To find the strain along [11-20] under uniaxial stress that brings the band gap of InGaZnO4 (R3m) to 1.21 eV (within 0.01 eV), I ran a series of AM05 calculations in Quantum ESPRESSO. The structures were relaxed beforehand with r2SCAN, not with the method used for these values. I can only run the calculations at -4.5, -3, -1.5 and 0 %, so the answer has to come from one of those settings.

My first run was at 0 %, which gives 1.23 eV. With the first run placed at one end of the range of settings and its result too high, all remaining candidates lie on a single side. Among them, -1.5 % comes next, and it gives 1.20 eV. This is close enough to 1.21 eV, so no further runs were needed. Between the runs, an interpolation puts exactly 1.21 eV at about -1.00 %.